The question here is at which thickness of a film with (100) faces the electron affinity of Al4GaAs5 (I-4) reaches 4.352 eV, within 0.010 eV. Calculations with PBEsol in GPAW 26.7.0 are used to answer it. The available settings are limited to 4.5, 9, 13.5 and 18 Å, and no runs are possible between or beyond them.

At 9 Å, the first calculation gives 4.393 eV. The value is above the target. With only one run it is not yet clear which direction lowers it, so the next run is at 18 Å, which gives 4.352 eV. This is within the tolerance, so the search ends here after two runs.